The mean nearest-neighbour distance of Al2Ga3In3As8 (P3m1) is to be brought to 2.523 Å, within 0.002 Å, by a suitable choice of biaxial strain in the (0001) plane. The calculations use PET-OMat-S in UPET. The choice is limited to -2.4, -1.2, 0, +1.2 and +2.4 %, since these are the only settings at which runs can be made.

At 0 %, the first run yields 2.531 Å. It is known that stretching a crystal usually moves its atoms apart. As the value obtained so far is too high, the search moves to -1.2 %, and the result there is 2.523 Å. This is within the tolerance of the target, so the search ends after two runs.